At which thickness of a film with (010) faces does the mean nearest-neighbour distance of Hf4CN (Cmmm) reach 2.2185 Å, within 0.0009 Å? This was determined with r2SCAN calculations in VASP. Only the settings 3.8, 7.5, 11.3 and 15.1 Å were accessible in the calculations.

Starting at 15.1 Å, the calculation yields 2.2253 Å. Here the opening run sat at a limit of the range and came out too high. The search therefore turns to the remaining side, where 11.3 Å gives 2.2213 Å. A further step in the same direction, to 7.5 Å, gives 2.2189 Å. The result meets the target of 2.2185 Å within the tolerance, which ends the search.